Among 10 crystals of three elements, we looked for a formation energy of -0.6327 eV/atom, within 0.0300 eV/atom. The formation energy was computed with PBE in VASP for one candidate at a time. The candidates and their mean nearest-neighbour distance, taken from earlier calculations, are given below.

<table>
<tr><th>candidate</th><th>mean nearest-neighbour distance (Å)</th></tr>
<tr><td>MnTlO3 (R3c)</td><td>2.042</td></tr>
<tr><td>Mn2NF (R-3m)</td><td>2.111</td></tr>
<tr><td>ScBSe3 (I-4m2)</td><td>2.327</td></tr>
<tr><td>Cd2BiCl (P-6m2)</td><td>2.925</td></tr>
<tr><td>LaGaGe (I-4m2)</td><td>2.739</td></tr>
<tr><td>Nb3CN2 (Pmmm)</td><td>2.200</td></tr>
<tr><td>ZrVC2 (R-3m)</td><td>2.184</td></tr>
<tr><td>MnCrS4 (Cmmm)</td><td>2.305</td></tr>
<tr><td>Fe4Co3Pt (P4/mmm)</td><td>2.467</td></tr>
<tr><td>Ge5Se3S2 (R-3m)</td><td>2.779</td></tr>
</table>

For crystals of three elements, earlier results show that the formation energy is mostly higher where the mean nearest-neighbour distance is larger. The search made use of this.

MnCrS4 was calculated first. It gives -0.3917 eV/atom. To lower the result, we chose Mn2NF, whose mean nearest-neighbour distance is smaller (2.111 Å). This gives -0.6866 eV/atom. A straight line through the last two results points to a mean nearest-neighbour distance near 2.146 Å. The nearest candidate left is ZrVC2 (2.184 Å), and it gives -0.6118 eV/atom. This is the crystal that was sought.